This search looks for the pressure that brings the Drude plasma energy of TiN (rock salt) to 7.949 eV. A deviation of up to 0.010 eV is accepted. All runs use PBEsol in VASP 6.6.1. Only the settings 0, 3, 6 and 12 GPa were available for the runs.

A first calculation at 0 GPa returns 7.888 eV. Since the first setting lies at one end of the range, a result that is too low leaves only one side open. The search moves to 6 GPa. This run gives 8.020 eV. By a linear estimate, the target lies at roughly 2.8 GPa. The run is made at 3 GPa, the nearest available setting. It returns 7.955 eV. The result falls within the tolerance. In total, the search took three runs.